The task is to find the biaxial strain in the (010) plane that brings the density of Ta2O5 (C2/c) to 8.55 g/cm³ within 0.01 g/cm³. To this end, calculations were performed with PET-MAD-S 1.6 in UPET. The available settings are limited to 0, +0.75, +1.5 and +2.25 %, and calculations at intermediate values are not possible.

The initial run was made at 0 % and produced 8.78 g/cm³.

Because stretching a crystal usually lowers its density, a value that is too high indicates which side of the range to pursue. The run at +0.75 % was chosen on that basis and yields 8.70 g/cm³.

On a straight-line estimate through the last two results, the target lies at about +2.16 %. The next run was therefore made at +2.25 %, the nearest possible setting, and gave 8.55 g/cm³.

This value agrees with the target of 8.55 g/cm³ within the tolerance, and the search ends here.